This section determines the pressure that brings the density of Ta2WMoS8 (P3m1) to 6.82 g/cm³ within 0.02 g/cm³. The calculations use rev-vdW-DF2 in CP2K. We can run the calculation only at 0, 1, 2 and 3 GPa.

The search opens with a run at 0 GPa. It yields 6.70 g/cm³.

The value so far is too low. Since pressure raises the density, the next run moves to 1 GPa, which gives 6.82 g/cm³. This meets the target 6.82 g/cm³ within the tolerance and ends the search after two runs.